This search aimed to find the strain along [11-20] under uniaxial stress that brings the minimum direct gap of WMoSe3S (P3m1) to 0.97 eV, within 0.01 eV. All runs used GFN1-xTB in tblite 0.8.0. The possible settings were -1, 0, +1 and +2 %, and runs were restricted to these.

The search began at 0 %. The result was 0.94 eV.

Too low. With only one point the direction was unclear, so we ran a second calculation at -1 %, which gave 0.98 eV.

This was within the tolerance, so the search ended after two runs.